Biaxial strain in its plane as a means of setting the film height of CrMoO6 (single layer)

The aim is to find the biaxial strain in its plane at which CrMoO6 (single layer) has a film height of 5.93 Å, to within 0.01 Å. Calculations were carried out with PBEsol in Quantum ESPRESSO. Results can be obtained at -1, -0.5, 0, +0.5 and +1 %, but not at intermediate or further settings.

The value obtained at 0 %, the starting point, is 6.01 Å.

As the value exceeds the target and the direction is not yet known, the next run is placed at +1 %. It gives 5.94 Å.

The value 5.94 Å obtained at +1 % satisfies the target, so no further runs are required.